Problem: at which strain along [010] under uniaxial stress does the mean nearest-neighbour distance of Co5Pd3 (C2/m) reach 2.4924 Å, within 0.0020 Å? We answer this with PBEsol calculations in VASP 6.6.1. Calculations are available only at the following settings: -4.5, -3, -1.5 and 0 %.

To start, we try 0 %, which gives 2.5072 Å.

Recall that stretching a crystal usually moves its atoms apart. The value so far being too high, the next run takes −1.5 %, and the result is 2.5053 Å.

Moving further in the same direction, to −3 %, we obtain 2.4923 Å.

That value lies close enough to the target of 2.4924 Å, and the search stops after three runs.